For TiSi2 (Fddd), we search for the pressure that yields a mean nearest-neighbour distance of 2.491 Å, allowing a deviation of 0.002 Å. Each trial is a calculation with r2SCAN in VASP. The calculations, however, can only be carried out at 0, 3, 6 and 9 GPa, and at no other settings.

We begin at 3 GPa, where the calculation yields 2.515 Å. The result up to this point is too high. It is known that pressure usually brings the atoms closer together, so the setting has to be shifted accordingly, and with 6 GPa the calculation gives 2.502 Å. A linear estimate from the last two runs places the target at roughly 8.5 GPa, so the next run is at the nearest available setting, 9 GPa. It gives 2.490 Å. Since this is within the tolerance, no further runs are needed, and the search ends after three runs.